The task is to find a crystal among 14 crystals of space group P1 that contain phosphorus whose band gap is 0.825 eV. A deviation of 0.050 eV is allowed. We calculate one candidate after another with PBEsol in VASP 6.6.1. Earlier calculations give the mean nearest-neighbour distance of every candidate. These values are listed below.

```
candidate,mean nearest-neighbour distance (Å)
AlIn3AsP3,2.45
LiZnPTeSe3,2.33
Si3GeP4SeO,2.08
AlGa3In8P12,2.44
Zn2Pb2SbAsP2,2.47
AlIn4SbAs3P,2.53
Ga6As3PN2,2.12
Al3InP2O10,1.68
Al5InAs2P4,2.40
Ta3Nb3P2N4,2.26
Mg2AsP7,2.28
Al2Ga4PN5,1.95
In5SbAs3P,2.62
In4SbAsP2,2.59
```

For crystals of space group P1 that contain phosphorus, earlier results link two properties. A larger mean nearest-neighbour distance mostly comes with a smaller band gap. We pick candidates with this in mind.

First comes In5SbAs3P. The calculated band gap is 0.000 eV.

This is too low. So we pick a crystal with a smaller mean nearest-neighbour distance: Al5InAs2P4, with 2.40 Å. It gives 1.344 eV.

A linear estimate from the last two results points to a mean nearest-neighbour distance near 2.48 Å. The closest remaining candidate is Zn2Pb2SbAsP2 (2.47 Å). The result is 0.000 eV.

A straight line through the last two results puts the target at a mean nearest-neighbour distance of about 2.43 Å. Of the remaining candidates, AlGa3In8P12 comes nearest, with 2.44 Å. It gives 0.840 eV.

This crystal meets the tolerance. The search ends after four runs.